Locating a chosen effective hole mass among crystals that contain lead

Which of 13 crystals that contain lead has an effective hole mass of 0.706 mₑ, within 0.050 mₑ? To find out, the effective hole mass is calculated with PBE in Quantum ESPRESSO 7.5 for one candidate at a time. For every candidate the band gap is already known from earlier calculations. The table below collects these values.

```
candidate	band gap (eV)
Ba3Ti2PbO9 (Amm2)	1.2
Na2Pb6BiSbO12 (R-3)	1.1
ZnPb4Te3S2 (Cm)	0.8
Pb3SeS2 (I4/mmm)	0.4
MgPb2S3 (P-3m1)	0.3
WSi2PbO8 (Pm)	0.5
PbBrCl (P-42_1m)	2.8
Pb2SeS (Pmm2)	0.5
TaAlPb2O6 (P4/mmm)	1.6
MgPbC2N4 (C2/m)	1.0
Sc2SnPbO6 (R3)	2.3
PbBrCl (Cmmm)	2.7
CdPb5Te6 (C2/m)	0.6
```

Within crystals that contain lead, earlier results show the effective hole mass mostly rising as the band gap does, so that a larger band gap points to a larger effective hole mass. This guides the selection.

The search starts with Pb3SeS2. Its effective hole mass is 0.146 mₑ. Being too low, the value points to a larger band gap. Accordingly, Ba3Ti2PbO9 (1.2 eV) is calculated next, giving 1.500 mₑ. A straight line through the last two results puts the target at a band gap of about 0.7 eV. Of the crystals left, CdPb5Te6 comes nearest, at 0.6 eV, and gives 0.179 mₑ. Fitting a straight line to the last two results gives about 0.8 eV as the band gap for the target. With 0.8 eV, ZnPb4Te3S2 is the nearest candidate left, and it comes out at 0.857 mₑ. In this case the search yields no crystal that meets the requirement. According to the calculations and the rule that directed the choice of candidates, the band gap sought lies between 0.6 eV and 0.8 eV. None of the untried crystals has a value there. The closest of the results, 0.857 mₑ, was obtained for ZnPb4Te3S2 in the course of four runs.